Looking for the biaxial strain in the (001) plane that puts the mean nearest-neighbour distance of ZrHfO4 (Pc) at 2.056 Å to within 0.001 Å, using PBEsol calculations in GPAW. The available settings are limited to -2.4, -1.6, -0.8 and 0 %, and the answer must be sought among these.

We started at 0 % and got 2.064 Å.

−0.8 % is the next setting to try, since the current value is too high and stretching a crystal usually moves its atoms apart. It comes out at 2.056 Å.

That is within the tolerance, so the search stops here after two runs.